My question here is simple: what strain along [110] under uniaxial stress brings the volume per atom of TaAl2Ni (I-4m2) to 14.136 Å³, give or take 0.009 Å³? To find out, I ran LDA calculations in VASP 6.6.1. The settings available to me were limited to 0, +1, +2 and +3 %.

I began with +3 %, which gives 14.251 Å³. So far the value was too high. It is well established that stretching a crystal usually gives it more volume, so the next setting to try was +1 %, and it gave 14.130 Å³. This is within the tolerance, so the search is over. Between the runs, an interpolation puts the exact value of 14.136 Å³ at roughly +1.10 %.